### Density of SiGe3C2 (P3m1) as a function of pressure

At which pressure does the density of SiGe3C2 (P3m1) reach 4.80 g/cm³, within 0.01 g/cm³? We answer this with rVV10 calculations in the unnamed plane-wave code. Runs are only possible at the settings 0, 1, 2 and 3 GPa.

At 0 GPa, the calculation gives 4.64 g/cm³. So far the result is too low. It is known that pressure raises the density, so 2 GPa is the next setting to try. It gives 4.80 g/cm³. That is close enough to the target of 4.80 g/cm³, and no further runs are needed.